Locating a required band gap among crystals that contain sulfur

Among 13 crystals that contain sulfur, a crystal with a band gap of 3.38 eV, within 0.10 eV, is sought. Candidates are calculated one after another with HSEsol, using VASP 6.6.1. The crystal structures had been relaxed with PBEsol beforehand.

The following table lists the candidates with their previously known mean atomic mass.

| candidate | structure | mean atomic mass (u) |
|---|---|---|
| ZnPbSeS | P3m1 | 95.90 |
| GaInCu2S4 | I-4 | 54.98 |
| MgHgS2 | P-4m2 | 72.25 |
| Cu4Bi3SbS8 | Pm | 78.71 |
| Na2S | antifluorite | 26.01 |
| La2SO2 | P-3m1 | 68.38 |
| AlGaCdS4 | I-4 | 48.19 |
| Sc2GaInS6 | R3 | 46.68 |
| Cd6Se5S | P3m1 | 91.78 |
| Zn6TeSeS4 | P3m1 | 60.59 |
| Na4CrSO8 | Amm2 | 21.71 |
| BaAg2S2 | P-3m1 | 83.44 |
| Cd3Hg3Te2SeS3 | P31m | 114.11 |

Among crystals that contain sulfur, earlier results indicate that a higher mean atomic mass mostly goes with a smaller band gap. The search uses this as a guide.

1. The first candidate is Na4CrSO8, with a calculated band gap of 4.21 eV.
2. Because the result lies above the target, the choice falls on a crystal with a higher mean atomic mass, namely Sc2GaInS6 (46.68 u). The calculated value is 1.88 eV.
3. A linear estimate through the last two points indicates a mean atomic mass of about 30.60 u for the target. The remaining candidate nearest to this is Na2S, at 26.01 u, which gives 3.43 eV.

This satisfies the tolerance, so the crystal is the one sought. The search required three runs in total.